At which biaxial strain in the (001) plane does the band gap of LiC (Immm) reach 4.629 eV, within 0.006 eV? Calculations with HSE06@PBE in GPAW answer this question. With PBEsol, the crystal structures had been relaxed prior to the calculations reported here. Calculations can only be run at -2.4, -1.2, 0, +1.2 and +2.4 %.

The first run, at 0 %, gives 4.534 eV. Too low so far. A single run cannot show the direction, so the next run is at −1.2 %, which gives 4.430 eV. The last two runs, joined by a straight line, point to about +1.1 %. Taking the nearest setting, +1.2 %, gives 4.632 eV. This lies within the tolerance, and the search ends here.